The aim is to find the pressure at which GdYN2 (P-6m2) has a mean nearest-neighbour distance of 2.2421 Å to within 0.0040 Å. Each run is a PBEsol calculation in VASP 6.6.1. Runs are restricted to 0, 5, 10 and 15 GPa, with no intermediate settings possible.

The first run, at 0 GPa, gives 2.3175 Å. The value so far is too high. Since pressure usually brings the atoms closer together, the next run uses 10 GPa, which gives 2.2646 Å. By a linear estimate, the target lies at about 14.3 GPa. The next run uses 15 GPa, the nearest available, and gives 2.2430 Å. With the result this close to 2.2421 Å, within the tolerance, no further runs are needed. The search took three runs.